Calculations with PBEsol in VASP 6.6.1 are used to find out at which pressure the volume per atom of Al2Ga2B3As7 (I-4m2) equals 18.59 Å³, within 0.08 Å³. Only the following settings are available for runs: 0, 2.5, 5 and 10 GPa.

A first calculation at 5 GPa yields 17.70 Å³. The value so far is too low. Since pressure lowers the volume per atom, the next setting should be 0 GPa. The run at 0 GPa gives 18.59 Å³. Since this is within the tolerance, the search is finished after two runs.